# The minimum optical phonon frequency across crystals that contain palladium: a search for one value

Which of 17 crystals that contain palladium has a minimum optical phonon frequency of 20.0 cm⁻¹, within 4.0 cm⁻¹? We calculate the minimum optical phonon frequency with PET-OMat-S in UPET, one candidate at a time. Earlier calculations give the bulk modulus of each candidate:

```
candidate             bulk modulus (GPa)
CoPd3B4 (Pm)                         207
FeCoNiPd (Pmmm)                      179
MnPdSi (P-62m)                       141
ScPd7As2 (I4/mmm)                    135
FeNi4Pd2Pt (Pmm2)                    186
Pd2Ir (Cmmm)                         204
PdRuSiGe (Pmn2_1)                    168
Al2GaPd2Pt (Cmmm)                    151
AlFe4Pd2Bi (R3m)                     110
Co3PdSi3Ge (Pm)                      168
PdPtSi2 (Pmn2_1)                     158
CeAl3NiPd (P6_3/mmc)                 107
FePd9 (P-6m2)                        157
Ni2PdPt (P4mm)                       199
Co2Ag3PdSn2 (Pm)                      99
ZrPdSi2 (P4/mmm)                     135
Co2NiPd2 (R3m)                       184
```

For crystals that contain palladium, earlier results link a higher bulk modulus to a higher minimum optical phonon frequency in most cases. We let this steer the search.

We begin the search with PdPtSi2 and obtain 45.1 cm⁻¹.

The value is too high. Next comes ZrPdSi2, whose bulk modulus of 135 GPa is lower, and it gives 20.1 cm⁻¹.

This crystal meets the requirement, and we end the search.